The pressure required for WSeS (P-6m2) to have a mean nearest-neighbour distance of 2.455 Å, within a tolerance of 0.001 Å, is found through a series of r2SCAN+rVV10+SOC calculations in the unnamed code. Calculations are available only at the settings 0, 1.5, 3 and 4.5 GPa.

Starting at 0 GPa, the calculation returns 2.460 Å. Physical reasoning fixes the next step. The present value is too high, and pressure usually brings the atoms closer together, so the search continues with 1.5 GPa, giving 2.455 Å. This is within the tolerance, and the search ends after two runs.